The task: among 10 crystals of space group P-6m2, find one with a minimum optical phonon frequency of 137 cm⁻¹, give or take 4 cm⁻¹. Each candidate is calculated separately with PBE, using GPAW. The table below lists the mean nearest-neighbour distance of each candidate, known from earlier calculations.

\begin{tabular}{lr}
\hline
candidate & mean nearest-neighbour distance (Å) \\
\hline
KBa2PCl2 & 3.2101 \\
BaAlGa & 2.9633 \\
Sr2TlAsI2 & 3.3433 \\
Ta2AsP & 2.5651 \\
Sc2BeP2Se & 2.3382 \\
RbBa2PCl2 & 3.2675 \\
Ba2ScAsC & 2.8187 \\
SrCaO2 & 2.4910 \\
CsBa2PCl2 & 3.3341 \\
NaCuHg & 2.8530 \\
\hline
\end{tabular}

To choose the next candidate, we use a trend from earlier results for crystals of space group P-6m2: where the mean nearest-neighbour distance is larger, the minimum optical phonon frequency is mostly lower.

Starting with RbBa2PCl2, we get 32 cm⁻¹. Being below the target, the result points to a smaller mean nearest-neighbour distance. For SrCaO2 (mean nearest-neighbour distance 2.4910 Å), the calculation gave 136 cm⁻¹. This crystal meets the target, and we have found it after two runs.